At which pressure does the lattice parameter a of TiTaMo6 (P4/mmm) reach 4.446 Å, within 0.003 Å? We answer this with PET-MAD-S 1.6 calculations in UPET 0.3.1. The calculations can be set up for the following settings and no others: 0, 1.5, 3 and 6 GPa.

The search begins at 0 GPa, with a result of 4.498 Å. It is known that pressure usually shortens the lattice parameters. The value so far is too high, so the next run uses 3 GPa, with a result of 4.472 Å. A straight line through the last two points hits the target at about 6.0 GPa. At 6 GPa, the closest available, we obtain 4.447 Å. The deviation from the target of 4.446 Å is within the tolerance, so no further runs are needed.